I searched 8 crystals that contain zirconium for a band gap of 0.67 eV, with a tolerance of 0.10 eV, calculating one candidate at a time with HSE06@PBE in GPAW. The crystal structures come from a prior r2SCAN+D3(BJ) relaxation.

I started from the mean atomic mass, which is known for all candidates:

<table>
<tr><th>candidate</th><th>structure</th><th>mean atomic mass (u)</th></tr>
<tr><td>ZrHfSe3S</td><td>Cm</td><td>90</td></tr>
<tr><td>ZrSeS2</td><td>Pm</td><td>59</td></tr>
<tr><td>ZrGeTe4</td><td>Cmc2_1</td><td>112</td></tr>
<tr><td>ZrHfSe4</td><td>P2/c</td><td>98</td></tr>
<tr><td>ZrF4</td><td>Ccce</td><td>33</td></tr>
<tr><td>ZrPbBr6</td><td>P312</td><td>97</td></tr>
<tr><td>ZrSeS</td><td>P6_3mc</td><td>67</td></tr>
<tr><td>ZrHf2SeS5</td><td>P3m1</td><td>76</td></tr>
</table>

In earlier results for crystals that contain zirconium, the ones with a higher mean atomic mass mostly had a smaller band gap, which is what I used here.

For ZrHfSe4, my first candidate, the band gap is 1.20 eV. With the value too high, the next candidate is ZrGeTe4, with a higher mean atomic mass (112 u). It yields 0.71 eV. That matches 0.67 eV, so this is the crystal I was after, found in two runs.